To find which of 11 films with (11-20) faces reaches an ionisation energy of 6.78 eV to within 0.08 eV, candidates were calculated in turn using HSEsol as implemented in the unnamed plane-wave code. The underlying structures are those obtained from an earlier relaxation with PBEsol. The candidates and their band gap, as known from earlier calculations, are set out below.

```
candidate             crystal structure                     film  band gap (eV)
Ga5As3P2(11-20)                     R3m                    7.9 Å           1.62
Y3AlN4(11-20)                      R-3m                    8.3 Å           1.40
MgZn3O4(11-20)                      R3m                    4.8 Å           3.40
InAlN2(11-20)                      R-3m                    6.2 Å           0.36
ScZnAlO4(11-20)                     R3m                    8.0 Å           4.72
Ga4Sb2AsN(11-20)                      –    8 Å, N at the surface           0.65
Lu2Tl5Bi3Te10(11-20)                  –  11 Å, Lu at the surface           0.81
Zn3Hg2S5(11-20)                     R3m                    7.8 Å           2.40
Mg3ZnO4(11-20)                     R-3m                    4.5 Å           2.10
AlInSbAs(11-20)                    P3m1                   13.0 Å           1.39
CuScO2(11-20)                  P6_3/mmc                    6.4 Å           3.48
```

The choice was guided by earlier results for films with (11-20) faces, in which a larger band gap usually accompanied a higher ionisation energy.

For Zn3Hg2S5(11-20), the first crystal calculated, the ionisation energy is 6.50 eV. As the value is below the target, MgZn3O4(11-20) is chosen next for its larger band gap of 3.40 eV, and it gives 6.73 eV. Its result meets the target of 6.78 eV within the tolerance, which identifies it as the crystal sought.